**Finding a crystal with a given effective electron mass among crystals that contain nitrogen**

Among 11 crystals that contain nitrogen, we look for one with an effective electron mass of 0.330 mₑ, within 0.020 mₑ. The effective electron mass is calculated for one candidate at a time with LDA in VASP 6.6.1.

For each of the candidates, the minimum direct gap is known from previous calculations:

| candidate | structure | minimum direct gap (eV) |
|---|---|---|
| Al2Ga3InN6 | Cm | 2.0 |
| MgTiN2 | I-42d | 2.7 |
| ScAl5N6 | R3 | 4.1 |
| AlGa4InN6 | Cm | 1.7 |
| GaAlN2 | R-3m | 2.9 |
| Ge4SN4O | Cm | 2.8 |
| Al3B5N8 | Pmm2 | 2.9 |
| Si4GePbN8 | R3m | 1.1 |
| AlB3N4 | P-4m2 | 3.4 |
| SrMg2N2 | P-3m1 | 2.0 |
| YScIn2N4 | P4mm | 0.5 |

For crystals that contain nitrogen, earlier results suggest a useful rule: where the minimum direct gap is larger, the effective electron mass is mostly larger too. This helps decide which candidate to try.

Starting with MgTiN2, we find an effective electron mass of 0.814 mₑ.

Too high, so we move to a smaller minimum direct gap. The choice is YScIn2N4, whose minimum direct gap is 0.5 eV, and its result is 0.266 mₑ.

A straight line through the last two results puts the target at a minimum direct gap of about 0.8 eV. Of the candidates left, Si4GePbN8 comes nearest (1.1 eV), and it gives 0.330 mₑ.

With this, the target of 0.330 mₑ is met within the tolerance, and the search among the crystals is over.